Here we have 10 crystals of space group R-3c, and we look for one with a band gap of 1.079 eV, within 0.100 eV. The band gap is calculated for one candidate at a time with r2SCAN in the unnamed code. Before we start, it helps to look at the formation energy of each candidate. These values come from earlier calculations:

```
candidate  formation energy (eV/atom)
Zr3C                          −0.4898
TaHO3                         −2.1788
LiWO3                         −2.2750
La2O3                         −3.6348
Ca3N2                         −0.9363
ScInO3                        −2.6956
Ga2S3                         −0.6555
BaSnO3                        −2.4638
Ni2CuSn3                      −0.1370
ScBiO3                        −2.4644
```

We can use a trend seen in earlier results for crystals of space group R-3c. Those with a higher formation energy mostly have a smaller band gap, which tells us where to look.

First we calculate Ca3N2 and get a band gap of 1.215 eV. To bring the value down, we go to a crystal with a higher formation energy: Ga2S3, at −0.6555 eV/atom. This gives 1.057 eV. We have found our crystal, so the search is finished.